At what pressure does the maximum zone-centre phonon frequency without LO shift of Al2CoRu (P4/mmm) come to 386 cm⁻¹, within 2 cm⁻¹? To find out, we ran PET-OMat-S calculations in UPET 0.3.1 at several settings. The calculations can only be carried out at 0, 3, 6 and 9 GPa, so the answer has to come from among these settings.

Starting from 0 GPa, the result is 365 cm⁻¹.
The first run used the setting at the very end of the range, and its result came out too low. That leaves only the settings on one side of it, so the next run used 3 GPa, which gave 375 cm⁻¹.
Fitting a straight line through the two most recent results gives about 6.3 GPa, and the nearest setting, 6 GPa, yields 385 cm⁻¹.
The result is within the tolerance, which completes the search after three runs.